We seek the pressure at which the volume per atom of TiWO5 (Pm) comes to 11.549 Å³, within 0.030 Å³. Each run is a calculation with PBEsol in Quantum ESPRESSO 7.5. The settings open to calculation are 0, 2.5, 5 and 7.5 GPa.

The search starts at 0 GPa, where the value is 11.860 Å³. The value so far is too high. It is known that pressure lowers the volume per atom. The next setting is therefore 2.5 GPa, on the side this points to. It gives 11.660 Å³. The last two runs define a straight line. It meets the target at roughly 3.9 GPa, so the next run is at 5 GPa. The value is 11.488 Å³. The results for 2.5 GPa and 5 GPa enclose the target of 11.549 Å³. These two settings are adjacent among those available. Neither is close enough to the target. The better of the pair is 5 GPa, at 11.488 Å³. A straight line through both results crosses the target at roughly 4.1 GPa.

For reference, the next table records every run in this section. The rows follow the order in which the runs were made.

```
pressure (GPa)	volume per atom (Å³)
0	11.860
2.5	11.660
5	11.488
```